Question: at which biaxial strain in the (0001) plane does the volume per atom of YbMg2Bi2 (P-3m1) reach 31.5 Å³, within 0.1 Å³? Answered with SevenNet-0 calculations in SevenNet. The available settings are -2.4, -1.2, 0, +1.2 and +2.4 %, and no runs can be made at other values.

Starting at 0 %, the result is 30.8 Å³. The value so far is too low. Since stretching a crystal usually gives it more volume, the next setting is +1.2 %, which gives 31.1 Å³. Drawing a straight line through the last two results gives about +2.8 %. +2.4 % is the nearest setting and yields 31.5 Å³. That is near enough to 31.5 Å³, so the search ends after three runs.